Of 14 crystals of space group P-6m2, which reaches a density of 16.8 g/cm³ (tolerance 0.3 g/cm³)? Each candidate is calculated in turn with PBE in VASP. Listed below, the mean atomic mass of every candidate, known beforehand.

<table>
<tr><th>candidate</th><th>mean atomic mass (u)</th></tr>
<tr><td>TaNb6P7</td><td>68</td></tr>
<tr><td>RbCa4AsO3</td><td>41</td></tr>
<tr><td>Al3InN4</td><td>31</td></tr>
<tr><td>La4P2Te3</td><td>111</td></tr>
<tr><td>VIn2CS</td><td>65</td></tr>
<tr><td>Na4IN</td><td>39</td></tr>
<tr><td>Si2Pb</td><td>88</td></tr>
<tr><td>RuRe</td><td>144</td></tr>
<tr><td>In2AgSn2Sb</td><td>116</td></tr>
<tr><td>Co2CuAg</td><td>72</td></tr>
<tr><td>Ni4SiSn</td><td>64</td></tr>
<tr><td>TaNb6N7</td><td>60</td></tr>
<tr><td>AlCo4Si</td><td>48</td></tr>
<tr><td>Li6CS</td><td>11</td></tr>
</table>

Earlier results for crystals of space group P-6m2 show that a higher mean atomic mass mostly goes with a higher density. This guides the choice of the next candidate.

The first candidate, AlCo4Si, gives 7.3 g/cm³. A higher mean atomic mass should raise the result. Candidate RuRe (144 u) gives 16.6 g/cm³. The target was 16.8 g/cm³, and this crystal meets it. Search stopped after two runs.